## Tuning the volume per atom of KMgSb (P4/nmm) by biaxial strain in the (110) plane

Aim of this experiment: find the biaxial strain in the (110) plane that brings the volume per atom of KMgSb (P4/nmm) to 28.669 Å³ (tolerance 0.090 Å³). Method: LDA, as implemented in VASP 6.6.1. Each run must use one of the settings -4.5, -3, -1.5 and 0 %. Other settings are not available.

At 0 %, the first calculation gives 29.912 Å³.

Known from physics: stretching a crystal usually gives it more volume. With the current value too high, the search moves to -3 % and obtains 28.636 Å³.

That is close enough to the target, and no further run is needed.